Question: which biaxial strain in the (001) plane gives LuTaSi2O8 (I-4) a band gap of 3.395 eV, within 0.010 eV? It is answered by runs with PBE in VASP. The setting must be one of -1.2, 0, +1.2 and +2.4 %, as no other runs are possible.

A first calculation at -1.2 % yields 3.488 eV.
Result of the first run: too high, at an extreme setting. That leaves the settings on one side only. Next: +1.2 %, which gives 3.305 eV.
A straight line through the last two runs reaches the target at about 0.0 %. The nearest available setting is 0 %, which gives 3.400 eV.
That result is close enough to the target of 3.395 eV, and the search stops after three runs.